## Dependence of the in-plane stress of InP (zinc blende) on biaxial strain in the (001) plane

Calculations with GFN1-xTB in tblite 0.8.0 serve to find the biaxial strain in the (001) plane that brings the in-plane stress of InP (zinc blende) to -0.700 GPa, to within 0.200 GPa. Calculations are available only at -2, -1, +1 and +2 %, so the answer must be chosen from these settings.

A first calculation at +2 % yields 1.495 GPa.

Because more stretching needs more tensile stress, a value that is too high calls for a move to -1 %. That setting gives -0.784 GPa. The result is within the tolerance, which ends the search after two runs.